# Which of the crystals that contain arsenic has the wanted elastic constant C11

Which of 12 crystals that contain arsenic has an elastic constant C11 of 94.6 GPa, within 10.0 GPa? The elastic constant C11 is calculated for one candidate at a time with r2SCAN+rVV10 in VASP 6.6.1. Earlier calculations give the mean nearest-neighbour distance of each candidate. They are listed below.

\begin{tabular}{lrr}
\hline
candidate & structure & mean nearest-neighbour distance (Å) \\
\hline
Al3As2P & I-4m2 & 2.41 \\
NiAs2O6 & P-31m & 1.86 \\
Ga3AsP2 & P3m1 & 2.37 \\
In4AsP3 & P-43m & 2.56 \\
Al3SbAs2 & I-4m2 & 2.50 \\
InAs & zinc blende & 2.64 \\
BAs & P-6m2 & 1.94 \\
TiAs & rock salt & 2.58 \\
In4AsN3 & P-43m & 2.25 \\
AlGa2SbAs2 & P3m1 & 2.48 \\
InAs & wurtzite & 2.63 \\
PbAs2O6 & P-31m & 1.92 \\
\hline
\end{tabular}

For crystals that contain arsenic, the elastic constant C11 mostly falls as the mean nearest-neighbour distance rises. Earlier results show this. The choice of the next candidate follows it.

AlGa2SbAs2 is calculated first. It gives 123.2 GPa. This is too high. A crystal with a larger mean nearest-neighbour distance is next: TiAs, with 2.58 Å. It gives 298.9 GPa. The result for TiAs moved away from the target, against the rule of thumb. The mean nearest-neighbour distance is not all that counts. To bring the value down, we go to a larger mean nearest-neighbour distance. The candidate InAs (zinc blende), at 2.64 Å, gives 84.1 GPa. By a straight line through the last two results, the target lies at a mean nearest-neighbour distance of about 2.64 Å. Among those not yet calculated, InAs (wurtzite) is closest, with 2.63 Å. Its result is 101.0 GPa. The crystal meets the target. No further candidates are needed.